For KTlTeCl6 (P4_2/mmc), the pressure is varied until the minimum direct gap equals 2.42 eV within 0.01 eV. All runs use optB88-vdW in SIESTA. A separate LDA relaxation preceded these calculations. Runs are restricted to the settings 0, 1.5, 3 and 4.5 GPa.

The search begins at 4.5 GPa, which gives 2.14 eV. The result from the first run, made at one end of the settings, is too low. The search is thus confined to one side, and 1.5 GPa follows. The value obtained is 2.31 eV. A linear estimate from the last two runs puts the target near -0.4 GPa. The closest setting available is 0 GPa, which gives 2.42 eV. The target is reached within the tolerance, and the search is stopped.